# The ionisation energy of films with (100) faces: looking for a match

The task is to find, among 12 films with (100) faces, one whose ionisation energy equals 5.791 eV to within 0.070 eV. Candidates are calculated one after another with r2SCAN, using GPAW. Earlier calculations provide the band gap of each candidate, as listed below.

```
candidate	crystal structure	film	band gap (eV)
HfSnO4(100)	Cmmm	13.4 Å	2.05
B3P2N(100)	Imm2	7.5 Å	1.22
BaClF(100)	P4/nmm	10.9 Å	5.64
AlInAs2(100)	Pmn2_1	8.3 Å	1.58
Sc2GeTe4(100)	I-4m2	5.9 Å	0.93
Ga3Sb2As(100)	I-4m2	4.2 Å	1.03
SiGe2(100)	C2/m	5.9 Å, H-capped	1.75
In3Sb2As(100)	I-4m2	9.0 Å	0.88
Ag3PS4(100)	Pmn2_1	11.3 Å	2.14
In3SbAsP(100)	Imm2	10.9 Å	0.78
In2O3(100)	C2/m	5.8 Å	1.24
GeSnO4(100)	I-4m2	5.8 Å	1.78
```

The choice of candidates is guided by a trend seen in earlier results for films with (100) faces, in which a larger band gap is mostly accompanied by a higher ionisation energy.

The search starts with Ga3Sb2As(100), which gives 5.046 eV.

Too low, then. Moving to a larger band gap leads to HfSnO4(100) (2.05 eV), for which the calculation returns 7.771 eV.

The target should lie near a band gap of 1.31 eV, by a straight line through the last two results. In2O3(100) has 1.24 eV, the nearest value left. The calculation gives 6.492 eV.

Since the value is too high, the next candidate should have a smaller band gap. B3P2N(100), with 1.22 eV, gives 5.819 eV.

With this value close to 5.791 eV, the search has found its crystal after four runs.